Calculations with PET-OMat-S in UPET 0.3.1, carried out for one candidate at a time, are used to find which of 9 crystals of space group Imm2 has a maximum zone-centre phonon frequency without LO shift of 796.6 cm⁻¹ within 30.0 cm⁻¹.

From earlier calculations, the candidates have the following values of mean nearest-neighbour distance.

| candidate | mean nearest-neighbour distance (Å) |
|---|---|
| MgCd2Se2S | 2.558 |
| Ge2Sn3C | 2.287 |
| Si2GeSnC2 | 2.075 |
| Ga7Sb4P3 | 2.537 |
| CrW2TeO12 | 1.851 |
| AlGa2AsP2 | 2.397 |
| ZnHgSnTe3 | 2.836 |
| NaCdAu2Ge2 | 2.748 |
| CoRhRu | 2.580 |

In earlier work on crystals of space group Imm2, crystals with a larger mean nearest-neighbour distance were mostly found to have a lower maximum zone-centre phonon frequency without LO shift. The search uses this tendency to select candidates.

Ga7Sb4P3 is taken first and gives 320.8 cm⁻¹.

A result below the target calls for a crystal with a smaller mean nearest-neighbour distance. The next candidate, Si2GeSnC2 (2.075 Å), gives 844.0 cm⁻¹.

The value lies above the target. The search therefore moves to Ge2Sn3C, with a larger mean nearest-neighbour distance of 2.287 Å, and obtains 580.7 cm⁻¹.

The search ended without a match. The results so far and the rule that guided the search place the wanted crystal at a mean nearest-neighbour distance between 2.075 Å and 2.287 Å, but none of the untried candidates lies in that range. The closest result was that of Si2GeSnC2, at 844.0 cm⁻¹.